Goal: a mean nearest-neighbour distance of 2.5400 Å (tolerance 0.0010 Å) for Co4Cu3Ag (I4/mmm), by adjusting the strain along [001] under uniaxial stress. Method: SevenNet-l3i5 in SevenNet. In this setup, runs are possible only at 0, +0.8, +1.6 and +2.4 %.

Starting point: 0 %, result 2.5482 Å. Because the first result was too high at the extreme setting, only one side of the range is left to search. I took +1.6 % next and obtained 2.5326 Å. The linear estimate from the two latest runs is +0.84 %. Taking the nearest setting, +0.8 %, I obtained 2.5403 Å. The result lies within the tolerance of the target, so no further runs are needed.